Target: an ionisation energy of 3.7 eV within 0.2 eV, among 15 films with (001) faces. Each candidate is calculated in turn with PBEsol in Quantum ESPRESSO 7.5.

Earlier calculations give the band gap of each candidate:

```
candidate       crystal structure                     film  band gap (eV)
LiAlO2(001)              P4_12_12                   11.0 Å          3.857
Al2O3(001)                   C2/m                   16.4 Å          2.844
BaLa2HfO6(001)             P2_1/c                   17.4 Å          2.889
Zr2N2O(001)                     –    8 Å, O at the surface          1.683
CO2(001)                 P4_12_12                    5.6 Å          5.372
KNaH2(001)                      –  11 Å, Na at the surface          2.758
Hf2N2O(001)                  C2/c                    9.6 Å          0.720
Hf3Ge2O10(001)                  –   8 Å, Ge at the surface          2.574
ScAlN2(001)              I4_1/amd                    4.2 Å          1.093
TeO2(001)                P4_32_12                    7.4 Å          3.398
KI(001)                         –   10 Å, K at the surface          3.991
Al2Ge2O7(001)                C2/c                   13.7 Å          3.393
SrZnO2(001)                  Pnma                   11.3 Å          1.880
InS(001)                     Pnnm                    3.9 Å          1.413
MgTi2O5(001)                 Cmcm                   10.0 Å          2.277
```

Earlier results for films with (001) faces show that a larger band gap mostly goes with a higher ionisation energy. This guides the choice of candidates. Starting with KI(001): ionisation energy 5.7 eV. The value is above the target, so the next candidate has a smaller band gap. This is Hf3Ge2O10(001) (2.574 eV), which gives 7.0 eV. For Hf3Ge2O10(001) the value went the wrong way, so band gap is not the only factor. Continuing. Since that is too high, Hf2N2O(001) is run next for its smaller band gap (0.720 eV). It gives 2.7 eV. By a straight line through the last two results, the target lies near a band gap of 1.151 eV. ScAlN2(001), at 1.093 eV, comes nearest and gives 3.7 eV. The search ends with ScAlN2(001) at 3.7 eV, meeting 3.7 eV after four runs.